I ask at which biaxial strain in the (0001) plane the strain normal to the plane of CaH2O2 (P-3m1) reaches -0.771 %, within 0.080 %, and answer it with PBE+D3(BJ) calculations in CP2K. Calculations can be done at -1.5, -0.75, +0.75 and +1.5 % and at no other settings.

At +0.75 % the result is -0.391 %.

The value so far is too high. Since a crystal that is stretched in a plane usually gets thinner across it, I move to +1.5 %, which gives -0.780 %. The result falls inside the tolerance, and I stop the search at this point.